A crystal with a set minimum direct gap, chosen from crystals that contain calcium

The minimum direct gap of 11 crystals that contain calcium is calculated one by one with HSE06@PBE in GPAW until one comes within 0.100 eV of 3.222 eV. Before these calculations, the structures were relaxed with PBE+D3(BJ). The candidates are listed below together with their known mean atomic masses.

| candidate | structure | mean atomic mass (u) |
|---|---|---|
| CaZrI2O2 | P4mm | 69.5 |
| CaCdBr4 | P2/m | 78.7 |
| CaCdCl4 | P2/m | 49.0 |
| CaSe2 | I4/mmm | 66.0 |
| CaPb2I6 | P3m1 | 135.1 |
| CaPbF4 | P4/nmm | 53.9 |
| Ca2BrCl3 | P3m1 | 44.4 |
| Ca4BiI5 | I4/mmm | 100.4 |
| Na2CaH2Cl2 | P4/mmm | 22.7 |
| CaCdI4 | P2/m | 110.0 |
| CaMgCd2Cl8 | P2/m | 47.7 |

Since earlier results for crystals that contain calcium show that those with a higher mean atomic mass mostly have a smaller minimum direct gap, the mean atomic mass of each candidate offered a guide to where its minimum direct gap would lie.

For the first candidate, CaPb2I6, the calculated minimum direct gap is 2.976 eV.

With the value too low, a candidate with a lower mean atomic mass follows. CaCdI4, whose mean atomic mass is 110.0 u, gives 3.267 eV.

With this, the search has found the crystal it was looking for after two runs.